The goal is a mean nearest-neighbour distance of 2.5391 Å for InP (zinc blende), with a tolerance of 0.0020 Å. We vary the biaxial strain in the (110) plane and calculate each case with PET-MAD-S 1.6 in UPET. Runs can only be made at -1.2, 0, +1.2 and +2.4 %.

Our first run is at 0 %. It yields 2.5560 Å.

Here the result is too high. Since stretching a crystal usually moves its atoms apart, we can tell where to look rather than guess. The next run uses -1.2 %, and it yields 2.5383 Å.

This meets the target of 2.5391 Å within the tolerance. The search took two runs.

Between the runs, an interpolation places exactly 2.5391 Å at about -1.15 %.